A sequence of runs with PBE+D3(BJ) in VASP is carried out to identify the pressure at which the volume per atom of TaW3S8 (Pmm2) equals 17.66 Å³ within 0.08 Å³. The settings considered here are restricted to 0, 2, 4 and 8 GPa.

The search is begun at 8 GPa, where 16.03 Å³ is found.

It is known that pressure lowers the volume per atom. With the current value too low, the calculation was therefore repeated at 4 GPa, which yielded 16.68 Å³.

A straight line through the last two runs reaches the target at about −2.0 GPa. The nearest available setting, 0 GPa, gives 17.68 Å³.

This lies within the tolerance, and the search was concluded after three runs.